**Finding the share of Ga replaced by Si that gives Ga3Sb2As (Cmc2_1) a set lattice parameter c**

The share of Ga replaced by Si is sought at which the lattice parameter c of Ga3Sb2As (Cmc2_1) comes to 6.88 Å (tolerance 0.01 Å). Method: PBEsol in the unnamed plane-wave code. Runs are possible only at 0, 4.17, 8.33 and 16.67 %.

At 4.17 %: 6.90 Å. This is too high. To find the direction, a second run at 8.33 % gives 6.88 Å. This matches 6.88 Å within the tolerance. The search ends after two runs.